This search concerns Si2Ge (C2/m): which share of Ge replaced by Sn gives a lattice parameter c of 6.9258 Å, within 0.0200 Å? Each run is a PET-OMat-S calculation in UPET. The settings available for the runs are 0, 25, 50, 75 and 100 %, and no others.

We start at 100 % and get 7.1138 Å. The value from the first run, made at the extreme setting, is too high. With only one direction left, we take 50 % next. The result is 6.9648 Å. The last step went the right way but not far enough, so we go further, to 25 %. It gives 6.8820 Å. Between the neighbouring settings 25 % and 50 % lies the target of 6.9258 Å, and neither result is within the tolerance. The nearest is 50 %, at 6.9648 Å. Linear interpolation between the two results places the target at roughly 38 %.